Using PET-OMAD-S in UPET 0.3.1, I vary the share of S replaced by Te until the maximum zone-centre vibration frequency of Li3NbS4 (P-43m) is 473.8 cm⁻¹ to within 4.0 cm⁻¹. My runs have to be done at one of 25, 50, 75 and 100 %.

At 75 % the result is 454.0 cm⁻¹. The value is below the target. To find out which way to move, I ran 100 %, which gives 367.5 cm⁻¹. The last step went the wrong way, so I went to 25 %, on the other side. It gives 471.5 cm⁻¹. Good enough: the result is within tolerance, and I made three runs in total.